Among 16 crystals of space group P4/nmm that contain molybdenum, one with a volume per atom of 16.23 Å³, within 0.20 Å³, is sought. The volume per atom is calculated for one candidate at a time at the PET-OMat-S level with UPET 0.3.1.

For every candidate, the mean atomic mass is already available and is listed below.

```
candidate,mean atomic mass (u)
FeCoPtMo,101
AgMo,102
CuMo,80
InMo,105
MoSiGe,66
TiCuMo,69
TaMo,138
NiMo,77
RuMoN,70
Nb2NiWMo4,102
WMoO6,47
Cu3Mo2,77
Ta4Co2WMo,140
FeMo,76
NbMoN,68
NbMo,94
```

Among crystals of space group P4/nmm that contain molybdenum, a larger volume per atom has mostly been found together with a higher mean atomic mass in earlier work. The selection is guided accordingly.

For FeMo, chosen as the starting candidate, the volume per atom is found to be 13.69 Å³. Since this result is too low, a crystal with a higher mean atomic mass is selected next: InMo, with 105 u, which gives 19.33 Å³. A linear estimate from the last two results puts the target near a mean atomic mass of 89 u. The nearest remaining candidate, NbMo, with 94 u, yields 16.95 Å³. Since this result is too high, a crystal with a lower mean atomic mass is selected next: CuMo, with 80 u, which gives 14.07 Å³. The wanted crystal could not be located among the candidates examined. It is inferred from the results and the governing rule that its mean atomic mass lies between 80 u and 94 u, a range in which no untried candidate is found. Across the four runs performed, the closest value, 16.95 Å³, was computed for NbMo.